The question is which of 13 crystals of space group Cm has an estimated Vickers hardness of 5.94 GPa, to within 0.08 GPa. We answer it with SevenNet-l3i5 calculations in SevenNet, one candidate at a time. Earlier calculations report the mean nearest-neighbour distance of all candidates, and the table below summarises these values.

```
candidate    mean nearest-neighbour distance (Å)
Al7SbAs2P4                                  2.42
AlGa4SbAsP3                                 2.42
AlGa4SbAs3P                                 2.47
Ga4In2As5P                                  2.49
Al3SbAs2                                    2.54
Ga7SbAs2P4                                  2.41
AlIn4SbAs4                                  2.62
AlGa5P5N                                    2.25
Ga6PN5                                      2.00
Ga2In2SbP3                                  2.49
Ga5AsP4                                     2.39
Ga4In2As3P3                                 2.45
In7SbAs2P4                                  2.62
```

Among crystals of space group Cm, a larger mean nearest-neighbour distance mostly goes with a lower estimated Vickers hardness in earlier results. We use this trend to choose the next candidate.

Starting with Ga5AsP4, we find an estimated Vickers hardness of 5.61 GPa. Being below the target, this points to a crystal with a smaller mean nearest-neighbour distance, and AlGa5P5N, at 2.25 Å, yields 5.91 GPa. This crystal meets the requirement, and no further candidates need checking.